At which strain along [010] under uniaxial stress does Cd2TeSe (Cm) reach a density of 5.837 g/cm³, to within 0.006 g/cm³? This is settled by bond-order calculations run in LAMMPS. Available settings for the runs: -3, -1.5, 0, +1.5 and +3 %, and no others.

A first run is made at +1.5 % and gives 5.818 g/cm³. Result too low at this point. It is known that stretching a crystal usually lowers its density. Following that, 0 % was tried and gave 5.848 g/cm³. Search ends without a match. The target of 5.837 g/cm³ lies between the results for 0 % and +1.5 %, which are neighbouring settings, but neither is within tolerance. Closest is 0 % at 5.848 g/cm³. A straight line between the two results reaches the target at about +0.6 %.